Goal: pick, from 11 crystals with the wurtzite structure, a crystal with a minimum direct gap of 4.911 eV within 0.100 eV. The minimum direct gap comes from LAK runs in VASP, one candidate at a time. For each candidate, the mean nearest-neighbour distance is known from earlier calculations and appears in the following table.

| candidate | mean nearest-neighbour distance (Å) |
|---|---|
| AlSb | 2.7111 |
| ZnSe | 2.4878 |
| BAs | 2.0858 |
| SiC | 1.8869 |
| MgS | 2.4491 |
| AlAs | 2.4799 |
| AlN | 1.8925 |
| SiGe | 2.4213 |
| AlP | 2.3785 |
| ZnS | 2.3642 |
| GaP | 2.3895 |

Within crystals with the wurtzite structure, a larger mean nearest-neighbour distance mostly means a smaller minimum direct gap, as earlier results show. This trend steers the selection.

Starting with MgS, we obtain 4.588 eV. The result falls short of the target. We move to a smaller mean nearest-neighbour distance and take GaP (2.3895 Å), which yields 2.113 eV. Contrary to the guiding rule, GaP lands further from the target. The mean nearest-neighbour distance does not decide the outcome alone, and we go on. To raise the value, we pick a crystal with a smaller mean nearest-neighbour distance, SiC at 1.8869 Å. It gives 4.933 eV. The result lies within the tolerance, so this is the crystal we look for, found after three runs.